At which pressure does the mean nearest-neighbour distance of La2ScTiO6 (P4/mmm) reach 2.132 Å, within 0.001 Å? Calculations with SevenNet-0 in SevenNet answer this. Runs could be performed at 0, 1.5, 3, 4.5 and 6 GPa and at no other settings.

A first calculation at 6 GPa gives 2.121 Å.

Here the value was too low, and pressure usually brings the atoms closer together. The next setting chosen on that basis was 3 GPa, giving 2.133 Å.

Since this is within the tolerance of the target value, the search was complete after two runs.